Which of 14 crystals of four elements has a volume per atom of 20.6 Å³, within 0.6 Å³? The volume per atom is calculated for one candidate at a time with vdW-DF-C09 in SIESTA 5.4.2.

The mean atomic mass of each candidate is already known:

```
candidate    structure  mean atomic mass (u)
ZrTi2Pb3O9        Pmm2                  63.5
Ca3NbVO8            Cm                  30.2
Na2NbSbO6          R-3                  35.7
NbV2RuO8          C2/m                  35.3
VWTe2S2           P3m1                  92.4
LaScTi2O6           Cm                  37.6
PtIr2RuSi4          Pm                  99.1
ZrHfPb2O6         P4mm                  78.0
CaZnCdS3          P3m1                  52.3
NaTi2BiO6       P4/mmm                  42.4
Al2BP2N           P3m1                  23.5
Ga2In4Sb5N        P3m1                 101.8
GaSb3Te2Se4         Cm                 100.6
BaFeCO2         P4/mmm                  47.4
```

In earlier results for crystals of four elements, those with a higher mean atomic mass mostly showed a larger volume per atom. Candidates are chosen with this in mind.

1. The first calculation, of ZrHfPb2O6, yields 14.3 Å³.
2. Too low, so the search turns to a higher mean atomic mass, choosing GaSb3Te2Se4 (100.6 u), which gives 27.3 Å³.
3. A straight line through the last two results puts the target at a mean atomic mass of about 89.0 u. Of those left, VWTe2S2 comes nearest (92.4 u) and gives 20.7 Å³.

It is thus the crystal sought, found after three runs.